Which of the 12 crystals that contain gallium has a band gap of 0.9 eV, within 0.1 eV, is found by calculating candidates in turn with LDA in VASP. Previous calculations provide the mean nearest-neighbour distance of all candidates. They are collected in the following table.

```
candidate    structure  mean nearest-neighbour distance (Å)
GaIn2N3          P-3m1                               2.2160
ZnAlGaO4           R3m                               1.9082
GdGaO3             R3c                               1.9962
AlGaAg2Te4         I-4                               2.6400
GaS          rock salt                               2.5685
GaSiGe2             P2                               2.5547
GaIn5P6             Pm                               2.4607
GaInS3              Cm                               2.3777
LiGaInPt         F-43m                               2.7159
AlGa3In2Sb6       P3m1                               2.6561
Al4GaP5           Imm2                               2.3507
AlGa4Bi3P2         R3m                               2.4915
```

Earlier results for crystals that contain gallium show that those with a larger mean nearest-neighbour distance mostly have a smaller band gap. This guides the choice of the next candidate. The search begins with GaSiGe2, which gives 0.0 eV. Since the value is below the target, we move to a smaller mean nearest-neighbour distance and take Al4GaP5, whose mean nearest-neighbour distance is 2.3507 Å. The result is 1.4 eV. A straight line through the last two results puts the target at a mean nearest-neighbour distance of about 2.4236 Å. Of the remaining candidates, GaIn5P6 comes nearest (2.4607 Å). It gives 0.6 eV. Fitting a straight line to the last two results gives a mean nearest-neighbour distance of roughly 2.4194 Å. Of those left, GaInS3 (2.3777 Å) is nearest, and its value is 0.9 eV. This is the crystal that was looked for. The search took four runs.